# Tuning SrRuO3 (I4/mcm) to a target uniaxial stress by way of the strain along [001] under uniaxial stress

For SrRuO3 (I4/mcm), the strain along [001] under uniaxial stress is varied until the uniaxial stress is 0.586 GPa within 0.100 GPa. Each run is a MACE-MPA-0 calculation in MACE 0.3.16. Possible settings: -1, -0.5, +0.5 and +1 % only.

A first calculation at +1 % yields 1.181 GPa. Next run: -0.5 %, chosen because the value is too high and more stretching needs more tensile stress. It gives -0.633 GPa. Following a straight line through the last two runs, about +0.51 % should hit the target. At +0.5 %, the nearest setting available, the result is 0.596 GPa. Close enough to 0.586 GPa, and the search stops here.

The runs, in the sequence they were carried out:

```
strain (%)  uniaxial stress (GPa)
1                           1.181
-0.5                       -0.633
0.5                         0.596
```